The task is to find which of 13 crystals of space group P2_1/c has a band gap of 0.86 eV, to within 0.10 eV. We work through the candidates one by one. The calculations use PBE in CP2K 2026.2. The crystal structures were relaxed with PBEsol before these calculations.

The following table lists the mean atomic mass of the candidates, which is already known.

```
candidate  mean atomic mass (u)
IrAs2                     114.0
MgNb2O6                    34.0
BaSc2ZrO6                  41.4
CaMgO4                     21.4
CuP2                       41.8
CsBSe3                     76.1
La2Se2O                    90.4
Cs3AlO3                    67.7
PdPtSe4                   102.9
SrVN2                      41.6
YScGa2O6                   36.9
NiPtGe2                    99.8
HgPtO2                    106.9
```

For crystals of space group P2_1/c, earlier results show that the mean atomic mass and the band gap mostly move in opposite ways. So a higher mean atomic mass points to a smaller band gap. I chose candidates with this in mind.

1. The first candidate is Cs3AlO3. Its band gap comes out as 2.60 eV.
2. This is too high. So we pick a crystal with a higher mean atomic mass: IrAs2, with 114.0 u. It gives 0.91 eV.

This is within the tolerance of the target. So this is the crystal we were looking for.